# The share of Ge replaced by Si at which LiAlGe (half-Heusler) reaches a target Debye temperature

Which share of Ge replaced by Si gives LiAlGe (half-Heusler) a Debye temperature of 521 K, within 8 K? We address this with PBEsol calculations in Quantum ESPRESSO 7.5. Calculations are available only at 0, 25, 50, 75 and 100 %.

We begin with 0 %, which gives 490 K. The first run used a setting at one end of the range and gave a value that is too low. Only settings on one side remain. The next run therefore uses 25 %, which gives 522 K.

This agrees with the target within the tolerance, and the search ends. An interpolation between the runs places exactly 521 K near 24.2 %.